Finding a crystal with a set shear modulus among crystals that contain tin

Which of 13 crystals that contain tin has a shear modulus of 29 GPa, within 1 GPa? The search answers this by calculating one candidate at a time with PET-OMAD-S in UPET 0.3.1.

The mean nearest-neighbour distance of each candidate is known from earlier calculations. The table lists these values.

| candidate | mean nearest-neighbour distance (Å) |
|---|---|
| Cd2Sn2As3P (C2) | 2.569 |
| Si4GeSnN8 (Pm) | 1.771 |
| CuAuPdSn2 (P3m1) | 2.633 |
| Sn3N4 (P6_3) | 2.032 |
| SnPb6Te6Se (R3m) | 3.169 |
| ZnSn4Te5 (I4/mmm) | 2.988 |
| GeSn3C2 (I-4m2) | 2.283 |
| SiGe3Sn2 (Imm2) | 2.519 |
| Si2Ge3Sn (I-4m2) | 2.450 |
| CuAu3Sn2Sb2 (P2) | 2.726 |
| MgSn2PbTe4 (Imma) | 3.080 |
| In2CdSnSb4 (Cm) | 2.801 |
| Cu2AuPdSn2 (I4mm) | 2.649 |

The choice of candidates is guided by earlier results. For crystals that contain tin, those with a larger mean nearest-neighbour distance mostly have a lower shear modulus. The first run is for Si2Ge3Sn. It gives 32 GPa. Too high a value calls for a larger mean nearest-neighbour distance. The next candidate is Cd2Sn2As3P, at 2.569 Å. The result is 25 GPa. A straight line through the last two results puts the target at a mean nearest-neighbour distance of about 2.501 Å. Among the remaining candidates, SiGe3Sn2 comes nearest, at 2.519 Å. It gives 29 GPa. The target of 29 GPa is reached within the tolerance. This crystal is the answer, found after three runs.